Consider Re2MoSe4 (P1). Calculations with r2SCAN in VASP are used to find the biaxial strain in the (001) plane at which its mean nearest-neighbour distance equals 2.522 Å, to within 0.001 Å. In this exercise the calculations can be carried out only at the settings -1.6, -0.8, 0, +0.8 and +1.6 %, so the answer must be chosen from among these values.

The first run, at 0 %, gives 2.528 Å. So far the value is too high. Since stretching a crystal usually moves its atoms apart, the next setting should lie on the side that corrects this, and we therefore try -0.8 %, which gives 2.525 Å.

Drawing a straight line through the last two results, we expect the target near -1.60 %. We therefore run at -1.6 %, the closest setting available, and obtain 2.522 Å. This is within the tolerance of the target, so the search ends here.

To close the exercise, the table below summarizes each run in the sequence in which it was made.

```
strain (%)  mean nearest-neighbour distance (Å)
0                                         2.528
-0.8                                      2.525
-1.6                                      2.522
```